On the dependence of the mean nearest-neighbour distance of VSiC2 (P6_3mc) on strain along [1-100] under uniaxial stress

The aim is to find, by calculation with PBEsol in VASP, the strain along [1-100] under uniaxial stress for which the mean nearest-neighbour distance of VSiC2 (P6_3mc) equals 1.8966 Å within 0.0008 Å. Calculations are available at -2.25, -1.5, -0.75 and 0 % and at no other settings.

At 0 %, the starting point, the result is 1.9016 Å.

So far the result is too high. It is known that stretching a crystal usually moves its atoms apart, and this points the search toward −1.5 %. The value there is 1.8913 Å.

Drawing a straight line through the two latest points, one expects the target at roughly −0.73 %. At −0.75 %, the nearest setting available, the calculation gives 1.8968 Å.

Since this falls within the tolerance, the search is complete.

The complete sequence of runs, as carried out, is summarised in the following table.

| strain (%) | mean nearest-neighbour distance (Å) |
|---|---|
| 0 | 1.9016 |
| −1.5 | 1.8913 |
| −0.75 | 1.8968 |